## A search for a given effective hole mass among crystals of space group C2

In this exercise, the effective hole mass of 10 crystals of space group C2 is calculated one at a time with r2SCAN in VASP until one comes within 0.1 mₑ of 0.4 mₑ. Structures were not relaxed with the method used here but earlier, with PBE.

Earlier calculations give the minimum direct gap of each candidate, listed in the table below.

| candidate | minimum direct gap (eV) |
|---|---|
| BiSbSe3 | 1.252 |
| CdSi2PbO7 | 1.668 |
| Al4N3F3 | 3.705 |
| Cs2BiSbO4 | 2.611 |
| SiGe7Sn2C10 | 1.720 |
| Cs2BiAsO4 | 2.697 |
| BiSbTe3 | 0.740 |
| CdSi2SnO7 | 3.379 |
| LuScSi2O7 | 5.316 |
| LuInSi2O7 | 3.970 |

To pick the next candidate, we use a trend seen in earlier results for crystals of space group C2: a larger minimum direct gap mostly comes with a larger effective hole mass.

1. The search begins with CdSi2PbO7, whose effective hole mass is 1.6 mₑ.
2. Too high. A smaller minimum direct gap is needed, so BiSbTe3 (0.740 eV) is next, giving 0.4 mₑ.

That is within the tolerance, so this crystal is the answer, found after two runs.